The task is to find the strain along [010] under uniaxial stress that gives Ni7PtSi8 (Cm) a transverse strain of −0.56 %, to within 0.10 %. The runs use PBE in VASP 6.6.1. Calculations are available only at the following settings: -3, -1.5, +1.5 and +3 %.

A first calculation at −3 % yields 1.36 %.

The value so far is too high. Since a crystal that is stretched in one direction usually shrinks across it, the next run moves to +1.5 %, which gives −0.57 %.

That falls within the tolerance, which ends the search. It took two runs in total.